Calculations with PET-OMat-S in UPET were used to find the biaxial strain in the (100) plane at which LiBeAs (P4/nmm) attains a c-axis lattice thermal conductivity at 300 K of 8.1 W/(m K), within 0.3 W/(m K). Results can be obtained at -3, -1.5, 0, +1.5 and +3 %, and at no other settings.

At 0 %, the first calculation yielded 4.3 W/(m K). As the value was too low and the direction of change was not yet known, a second run was made at −3 %. It gave 8.1 W/(m K). As this falls within the tolerance, no further settings were examined.